# Finding a crystal among crystals that contain gallium that has the wanted elastic constant C11

To find an elastic constant C11 of 325.14 GPa within 10.00 GPa among 10 crystals that contain gallium, we calculated the candidates one at a time with PET-OMat-S in UPET. The mean nearest-neighbour distance of every candidate is already known from earlier calculations:

```
candidate   structure  mean nearest-neighbour distance (Å)
BaZn3Ga          I4mm                               2.8034
Ga2Cu3Ag         P3m1                               2.6185
GaCd3N          Pm-3m                               2.5213
Ga5As2P3          R3m                               2.4075
AlGa2In3P6       P31m                               2.4321
Ga5Sb4As          R3m                               2.6273
GaCuRe2        P4/mmm                               2.6033
Ta2GaC            R3m                               2.3446
GaIn2N3        I4/mmm                               2.2032
AlGa4As2P3        R3m                               2.4038
```

Since earlier results for crystals that contain gallium show a larger mean nearest-neighbour distance mostly going with a lower elastic constant C11, the search follows that pattern when choosing candidates.

1. Starting with BaZn3Ga, we get 80.02 GPa.
2. Too low. We move to a smaller mean nearest-neighbour distance and try Ta2GaC (2.3446 Å), which gives 329.29 GPa.

That fits, so the search stops with this crystal.